The task: among 13 crystals that contain strontium, find a crystal with a formation energy of −2.0761 eV/atom, within 0.1000 eV/atom. VASP with HSE06 calculates one candidate after another.

The table below lists the volume per atom of every candidate, taken from earlier calculations.

| candidate | volume per atom (Å³) |
|---|---|
| BaSrScBiO6 (R3) | 14.2 |
| Sr2PbO4 (I4/mmm) | 16.1 |
| Sr2NbAlO6 (Fm-3m) | 11.7 |
| Sr2AuAs (Heusler) | 27.9 |
| SrHfO3 (I4/mcm) | 13.6 |
| Sr2CuAuO4 (C2/m) | 15.2 |
| BaSrScSbO6 (R3) | 13.5 |
| BaSrPb4 (P2/m) | 36.5 |
| Sr2CaTe3 (P-3m1) | 35.8 |
| SrBiAsS6 (P312) | 25.6 |
| SrGe2PbO6 (R-3m) | 11.1 |
| Sr2VAlO6 (Fm-3m) | 10.9 |
| SrZnO2 (R-3m) | 19.0 |

Among crystals that contain strontium, a larger volume per atom mostly goes with a higher formation energy, as earlier results show. The search uses this to choose its candidates.

We begin with SrBiAsS6 and obtain −0.2645 eV/atom. The result lies above the target. We therefore turn to Sr2VAlO6, whose volume per atom of 10.9 Å³ is smaller, and obtain −2.9455 eV/atom. A linear estimate from the last two results points to a volume per atom near 15.7 Å³. The closest remaining candidate is Sr2PbO4 (16.1 Å³), which yields −2.0142 eV/atom. The crystal thus fulfils the condition, and the search ends after three runs.